Search among crystals that contain oxygen for a specified band gap

For 10 crystals that contain oxygen, the band gap is computed one by one with PBE using VASP 6.6.1, until a value of 3.510 eV within 0.200 eV is found. In the following table, the mean nearest-neighbour distance known from earlier calculations is shown for each candidate.

| candidate | mean nearest-neighbour distance (Å) |
|---|---|
| Ir3RuO8 (Cmmm) | 1.975 |
| Al4BiAs3O12 (R3m) | 1.856 |
| NaNb2BiO6 (P4mm) | 2.126 |
| LaIn2BO6 (R32) | 1.848 |
| LiNiO2 (I4_1/amd) | 1.923 |
| MgNiPd2O4 (C2/m) | 1.952 |
| KSn4P3O12 (R3c) | 1.737 |
| HfSi2SnO8 (C2) | 1.686 |
| BeSO4 (F-43m) | 1.490 |
| CaHfTiPbO6 (I-4) | 2.108 |

Earlier results for crystals that contain oxygen show that a larger mean nearest-neighbour distance mostly goes with a smaller band gap. This is used to guide the choice of candidates. The search is begun with MgNiPd2O4, for which 0.000 eV is obtained. Since the result is too low, a smaller mean nearest-neighbour distance is required. The candidate HfSi2SnO8 (1.686 Å) gives 3.380 eV. The target, 3.510 eV, is met by this crystal, which is therefore the one sought.